### Finding the biaxial strain in the (001) plane that gives Ti2Ag (I4/mmm) a chosen Drude plasma energy

Wanted is the biaxial strain in the (001) plane at which the Drude plasma energy of Ti2Ag (I4/mmm) comes to 3.72 eV, give or take 0.02 eV. The answer comes from calculations with PBEsol in the unnamed code. Runs are possible only at -1.5, 0, +1.5 and +3 %.

The search starts at 0 %. The result is 3.99 eV.

The value is above the target. With one point the direction is unknown. A second run at -1.5 % gives 4.15 eV.

A straight line through the last two runs reaches the target near +2.5 %. The nearest available setting is +3 %, which gives 3.72 eV.

This is within the tolerance. The search ends.